The task is to find the biaxial strain in the (0001) plane at which GaIn3O6 (R3) has a band gap of 1.38 eV, to within 0.01 eV. I use PBEsol in VASP for the runs. The workflow only runs at a fixed set of settings, so I can choose among -2.4, -1.6, -0.8 and 0 % and no other values.

I start at 0 %, which gives 1.32 eV.

Because the first run, at the end of the range, gave a value that was too low, I could only move in one direction. I chose -0.8 % and obtained 1.39 eV.

The search is complete after two runs, as the result falls within the tolerance.